Calculations with r2SCAN in VASP serve to find the biaxial strain in the (0001) plane that brings the mean nearest-neighbour distance of CdCu7O8 (P3m1) to 1.9297 Å, to within 0.0006 Å. Calculations are available only at -1.5, -1, -0.5 and 0 %, so the answer must be chosen from these settings.

At 0 %, the starting point, the result is 1.9369 Å. The value so far is too high. Since stretching a crystal usually moves its atoms apart, the next run uses -0.5 %, which gives 1.9331 Å. A straight line through the two latest results gives about -0.95 % for the target. The nearest available setting, -1 %, yields 1.9295 Å. This agrees with the target of 1.9297 Å within the tolerance, so the search ends after three runs.